# Search over biaxial strain in the (001) plane for a target density of LuScTa2O8 (C2)

Calculations with PBE in the unnamed code were used to find at which biaxial strain in the (001) plane the density of LuScTa2O8 (C2) came to 8.555 g/cm³, within 0.010 g/cm³. Runs were possible only at -3, -2, -1 and 0 %.

The first run, at -3 %, gave 8.642 g/cm³. The last value was too high. The next setting, -2 %, was taken from the side indicated by the fact that stretching a crystal usually lowers its density, and the run gave 8.554 g/cm³. That value was close enough to 8.555 g/cm³, and the search stopped there, having taken two runs.